We have 11 crystals that contain nitrogen and want one whose shear modulus is 73.61 GPa, give or take 6.00 GPa. We calculate the shear modulus for one candidate after another with r2SCAN+D3(BJ) in the unnamed code.

From earlier calculations we already have the volume per atom of each candidate, and we put them in a table.

| candidate | volume per atom (Å³) |
|---|---|
| Al2Ga3InN6 (C2/m) | 9.50 |
| HgH4C3NF2 (P-1) | 9.83 |
| AlGa2N3 (Cmc2_1) | 10.95 |
| GaAlN2 (R-3m) | 8.72 |
| CuH12C4Br2N20 (P4nc) | 10.62 |
| ScInN2 (R-3m) | 11.86 |
| HgH4C3I2N (P-1) | 17.73 |
| ScGa2N3 (Cm) | 12.24 |
| ScGaN2 (P3m1) | 12.75 |
| Ba6GaN5 (P6_3/mcm) | 24.50 |
| Sc2GaN3 (Immm) | 10.66 |

Among crystals that contain nitrogen, a larger volume per atom mostly goes with a lower shear modulus, judging by earlier results. That guides our choice here.

First up is AlGa2N3. It comes out at 120.30 GPa. Too high. We move to a larger volume per atom and take ScGaN2, whose volume per atom is 12.75 Å³. It gives 62.32 GPa. A straight line through the last two results aims at a volume per atom near 12.40 Å³. So we run ScGa2N3, whose volume per atom of 12.24 Å³ is the closest left, and get 73.53 GPa. This crystal fits 73.61 GPa, and the search ends here after three runs.